A target minimum direct gap among crystals of space group C2

Among 9 crystals of space group C2, which one has a minimum direct gap of 0.8 eV? The tolerance is 0.1 eV. Candidates are calculated one after another with r2SCAN+rVV10 in VASP.

Earlier calculations give the formation energy for every candidate. The following table lists them.

| candidate | formation energy (eV/atom) |
|---|---|
| Na2TaNbO6 | -2.8267 |
| K2TaNbO6 | -2.8067 |
| Li2TaNbO6 | -2.8799 |
| MgSnP2S6 | -0.6876 |
| Si11Sn | 0.0435 |
| Sc3Al2InN6 | -1.5511 |
| Si11C | 0.0725 |
| Si11Ge | 0.0024 |
| CdGe2SnO7 | -1.8197 |

Within crystals of space group C2, the formation energies and minimum direct gaps from earlier results mostly move in opposite directions. A higher formation energy thus points to a smaller minimum direct gap. This guides which candidate is tried next.

First, K2TaNbO6 is calculated. The result is 4.3 eV. The value is above the target. The next candidate needs a higher formation energy. Si11C has 0.0725 eV/atom and gives 0.5 eV. From a linear estimate through the last two points, the target lies at a formation energy of about -0.1548 eV/atom. Si11Ge, at 0.0024 eV/atom, comes closest and returns 0.8 eV. This matches the target of 0.8 eV within the tolerance. It is the crystal that was sought.